### Finding the share of In replaced by Al that gives GaIn2Se2S (Cm) a chosen volume per atom

The aim is to find the share of In replaced by Al at which GaIn2Se2S (Cm) has a volume per atom of 25.0 Å³, within 0.2 Å³. Method: PET-OMat-S+D3(BJ) in UPET 0.3.1. Calculations can be done at 0, 25, 50, 75 and 100 % and at no other setting.

At 25 % the result is 25.9 Å³. Too high. One point gives no direction, so the next run is at 50 %, with 25.0 Å³. Close enough to the target. Search finished after two runs.